We sought the biaxial strain in the (001) plane at which the Fermi velocity of NbCd (Pmma) reaches 3.57 ×10⁵ m/s, within 0.01 ×10⁵ m/s, using optB88-vdW calculations in CP2K 2026.2. The geometries come from an earlier relaxation with r2SCAN. The calculations are limited to -0.5, 0, +0.5 and +1 %.

At +0.5 %, the first calculation gave 3.65 ×10⁵ m/s.

The result exceeded the target. A second run at 0 % was needed to see which way to move, and it gave 3.72 ×10⁵ m/s.

A straight line through the last two runs reaches the target at about +1.07 %. The nearest available setting is +1 %, which gave 3.57 ×10⁵ m/s.

This meets the tolerance. In total, the search required three runs.